### The biaxial strain in the (001) plane at which InAs (zinc blende) reaches the density I was after

Using MACE-MPA-0 in MACE, I looked for the biaxial strain in the (001) plane at which the density of InAs (zinc blende) equals 5.42 g/cm³ to within 0.01 g/cm³. Only the following settings could be computed: -4.5, -3, -1.5 and 0 %.

I started at -1.5 % and got 5.36 g/cm³. So far the value was too low. It is well established that stretching a crystal usually lowers its density, so the next setting to try was -4.5 %, and it gave 5.49 g/cm³.

The linear estimate from the last two runs is about -2.9 %. The nearest setting I can use is -3 %, which gives 5.42 g/cm³. That is close enough to the target of 5.42 g/cm³, so the search ends after three runs.